**Finding the thickness of a film with (100) faces that gives MgGeO3 (C2/m) a set ionisation energy**

Using GPAW 26.7.0 with PBEsol, we change the thickness of a film with (100) faces for MgGeO3 (C2/m) until its ionisation energy lies within 0.005 eV of 6.514 eV. Only 5.3, 10.7, 16 and 21.3 Å are available as settings for the runs.

We start at 16 Å and obtain 6.614 eV. Since one run cannot tell which way lowers the value, the next run is at 10.7 Å, giving 6.600 eV. The step was in the right direction but fell short. Continuing to 5.3 Å gives 6.514 eV. That meets the target 6.514 eV within the tolerance. Search complete after three runs.